At what biaxial strain in the (001) plane does NiSi2 (fluorite) reach a volume per atom of 13.273 Å³, to within 0.010 Å³? Calculations with PBEsol in GPAW can settle this. The settings available are -1, 0, +1 and +2 %. No other values can be run.

I started at 0 %, which gives 13.121 Å³. The value so far is too low. Since stretching a crystal usually gives it more volume, the next setting to try is +2 %, and that gives 13.275 Å³. That meets the target within the tolerance, and the search ends here. Interpolated between the runs, the setting for exactly 13.273 Å³ is about +1.97 %.